Screening point defects in crystals that contain aluminium for a target substitution energy

The task is to find, among 14 point defects in crystals that contain aluminium, one whose substitution energy is 0.855 eV within 0.200 eV. Calculations use MACE-MPA-0 in MACE, one crystal at a time. The distance to the site's neighbours of each candidate, known from earlier calculations:

```
candidate   crystal structure                      defect  mean distance to neighbours (Å)
AlCo                CsCl type  Ga-doped, cell of 32 atoms                            2.469
Al3Ir              Cu3Au type  Mn-doped, cell of 32 atoms                            2.733
Al6NiPt3                 P3m1  Au-doped, cell of 30 atoms                            2.771
Al5AsP4                   R3m   S-doped, cell of 30 atoms                            2.473
TiAl                  WC type   W-doped, cell of 36 atoms                            2.827
Li2Al3AgO6               C2/m  Zn-doped, cell of 36 atoms                            2.101
Sc3Al2N5                 C2/m   Y-doped, cell of 30 atoms                            2.306
Al2GaIn2P5                R3m  Si-doped, cell of 30 atoms                            2.426
YAl3                 P6_3/mmc  Zn-doped, cell of 24 atoms                            3.000
MgAl2O4                  Cmcm   S-doped, cell of 70 atoms                            2.212
TiAl4Cu                I4/mmm  Zn-doped, cell of 24 atoms                            2.702
Zn3Al2S6                   R3  As-doped, cell of 33 atoms                            2.371
AlIn4Sb5                   Cm  Si-doped, cell of 30 atoms                            2.641
YSc3AlN5                  R3m   S-doped, cell of 30 atoms                            2.509
```

Earlier results show a pattern for point defects in crystals that contain aluminium. Those with a larger distance to the site's neighbours mostly have a lower substitution energy, which guides the next pick.

For As-doped Zn3Al2S6, the first candidate, the result is 2.062 eV. Too high, so next is S-doped YSc3AlN5, with its larger distance to the site's neighbours (2.509 Å). It comes out at 0.723 eV. S-doped YSc3AlN5 hits the target of 0.855 eV with 0.723 eV, after two runs.